Which biaxial strain in its plane gives InBiPBr (single layer) the mean nearest-neighbour distance we want?

At which biaxial strain in its plane does the mean nearest-neighbour distance of InBiPBr (single layer) reach 2.8799 Å, to within 0.0040 Å? Calculations with PBE in VASP 6.6.1 can answer that. Runs are possible at 0, +1, +2 and +4 %, and at no other settings.

Starting at +2 %, the calculation gives 2.8679 Å. It is well established that stretching a crystal usually moves its atoms apart. Given that the current value is too low, +4 % is the natural next choice, and it yields 2.8871 Å. The search ends without a match. The settings +2 % and +4 % are neighbours, and the target of 2.8799 Å lies between their results, yet neither comes within the tolerance. The closer of the two is +4 %, with 2.8871 Å, and a straight line between the two results reaches the target at about +3.2 %.